At which biaxial strain in the (010) plane does the mean nearest-neighbour distance of Co5Cu3 (Fmm2) come to 2.488 Å, within 0.002 Å? The question is addressed by calculations with SevenNet-0, carried out in SevenNet. Calculations are available only at -1.5, -1, -0.5 and 0 %, so the question can be answered only for these settings.

A first calculation is made at -1 % and gives 2.471 Å. It is known that stretching a crystal usually moves its atoms apart. With the current value too low, the search therefore continues at 0 %, where the result is 2.494 Å. As the target lies between the results for -1 % and 0 %, the next setting chosen is -0.5 %, with a result of 2.483 Å. The target 2.488 Å falls between the results for -0.5 % and 0 %, which are adjacent settings. Both miss the tolerance. Closest: -0.5 %, at 2.483 Å. A straight line between the two results crosses the target near -0.27 %.